**The density of crystals of three elements compared with a target value**

Which of 15 crystals of three elements has a density of 3.573 g/cm³, within 0.300 g/cm³? The density is calculated with WC in SIESTA, one candidate at a time. The following table gives the known mean atomic mass of every candidate.

```
candidate,mean atomic mass (u)
Mg2Mn3O8 (C2/m),26.3
BaNiS2 (P4/nmm),65.0
HfTiO4 (Pmc2_1),48.4
Ni4HgGe (P-6m2),84.7
Cd3Te2Se (Imm2),111.9
HfTiO4 (P2_1/c),48.4
Al3CoRu2 (P-3m1),57.0
MgSiN2 (P3m1),20.1
Si5Sn2C (Cmm2),48.7
In2SbP (P3m1),95.6
NaNbS2 (P6_3/mmc),45.0
NiAuO2 (R-3m),71.9
HfFe2W (P4/mmm),118.5
GaInN2 (R-3m),53.1
TiMoN (I4_1md),52.6
```

Within crystals of three elements, the density has mostly been higher where the mean atomic mass is higher, according to earlier results. This rule, limited to crystals of three elements, steers the choice of candidates. The search starts with GaInN2, which gives 7.841 g/cm³. Because this is too high, we try MgSiN2, which has a lower mean atomic mass (20.1 u), and obtain 3.028 g/cm³. A linear estimate through the last two results gives a mean atomic mass of about 23.8 u. Next is Mg2Mn3O8, with 26.3 u, the closest among the remaining candidates. The result is 4.319 g/cm³. After three runs, the search ends without a match. The results so far and the rule that guided the search place the wanted crystal at a mean atomic mass between 20.1 u and 26.3 u, yet none of the untried candidates falls in that range. The closest result was that of MgSiN2, at 3.028 g/cm³.